**The pressure at which SiGe (C2/c) attains a given lattice parameter c**

The pressure is sought at which SiGe (C2/c) has a lattice parameter c of 6.7878 Å, within 0.0030 Å, using calculations with r2SCAN in GPAW. Runs could be performed at 0, 0.5, 1, 1.5 and 2 GPa and at no other settings.

Starting at 0 GPa, the result is 6.8028 Å. The value so far is too high. Since pressure usually shortens the lattice parameters, the next setting is 0.5 GPa, which gives 6.7895 Å. With this value inside the tolerance, no further runs are needed.